The question is which strain along [0001] under uniaxial stress brings the density of AgPt (WC type) to 15.89 g/cm³, within 0.01 g/cm³. Calculations with PBEsol in VASP answer it. The set of possible settings is limited to 0, +0.75, +1.5 and +2.25 %.

The first run, at 0 %, gives 16.08 g/cm³.

So far the result is too high. Since stretching a crystal usually lowers its density, the next setting is +1.5 %. It gave 15.96 g/cm³.

Fitting a straight line to the last two points puts the target at about +2.38 %. The run at +2.25 %, the nearest option, gives 15.89 g/cm³.

This matches the target within the tolerance. The search ends here.